This section records a search among 10 crystals of two elements for one with a band gap of 2.4 eV, within 0.1 eV. Each candidate was calculated in turn with PBEsol+D3(BJ) in PySCF. Before the calculations, the crystal structures had been relaxed with PBEsol. The known mean atomic mass of the candidates is as follows.

```
candidate,structure,mean atomic mass (u)
GeC,wurtzite,42
InSb,wurtzite,118
K2S,antifluorite,37
ZnS,wurtzite,49
InN,wurtzite,64
ZnO,wurtzite,41
ZnSe,wurtzite,72
B6As,R-3m,20
ZnTe,wurtzite,96
KH,rock salt,20
```

I relied on a trend seen in earlier results for crystals of two elements: where the mean atomic mass is higher, the band gap mostly falls. The first candidate is ZnSe, and its band gap comes out as 1.2 eV. Since the result is too low, the next candidate has a lower mean atomic mass. I chose K2S (37 u), which gives 2.5 eV. So this is the crystal that the search was meant to find, reached after two runs.